The density of states near the Fermi level of crystals of space group Pmn2_1: a screening for a target value

The question is which of 8 crystals of space group Pmn2_1 has a density of states near the Fermi level of 0.63 states/eV per atom, to within 0.01 states/eV per atom. Candidates are calculated one after the other with PBEsol in SIESTA 5.4.2.

Previous calculations have determined the volume per atom of all candidates. The table gives these results.

```json
[
  {"candidate": "TiNbN", "volume per atom (Å³)": 12.6},
  {"candidate": "SnGeSiC", "volume per atom (Å³)": 17.1},
  {"candidate": "TiMoN", "volume per atom (Å³)": 11.8},
  {"candidate": "CrCS", "volume per atom (Å³)": 10.8},
  {"candidate": "HfTiSi2", "volume per atom (Å³)": 15.7},
  {"candidate": "AuRuGe2", "volume per atom (Å³)": 16.4},
  {"candidate": "Cu2AgSn", "volume per atom (Å³)": 15.6},
  {"candidate": "NiPtSi2", "volume per atom (Å³)": 13.5}
]
```

In crystals of space group Pmn2_1, the density of states near the Fermi level and the volume per atom have mostly varied in opposite directions in earlier results. The search relies on this tendency when choosing candidates.

1. First, TiMoN is examined. Its density of states near the Fermi level is 0.53 states/eV per atom.
2. The target lies above this value. The next crystal should have a smaller volume per atom, and CrCS, at 10.8 Å³, is chosen. Its result is 0.63 states/eV per atom.

This crystal is therefore the one sought, and the search ends.